### TiPtTe4 (P2/m): lattice parameter b against pressure

This run series determines the pressure at which the lattice parameter b of TiPtTe4 (P2/m) reaches 3.9527 Å, within 0.0050 Å. Each run is a rev-vdW-DF2 calculation in VASP. Only the settings 0, 2, 4 and 6 GPa are available for runs.

Run one uses 6 GPa. It yields 3.8559 Å.

The current value is too low. It is known that pressure usually shortens the lattice parameters. The search therefore moves to 4 GPa, which gives 3.8846 Å.

The linear estimate through the two latest points is −0.7 GPa. Rounded to an available setting, this is 0 GPa. The calculation there gives 3.9529 Å.

The target of 3.9527 Å is reached within the tolerance. The search stops after three runs.

Each run of the workflow has one row in the table below. The rows keep the order of the runs.

```
pressure (GPa)   b (Å)
6               3.8559
4               3.8846
0               3.9529
```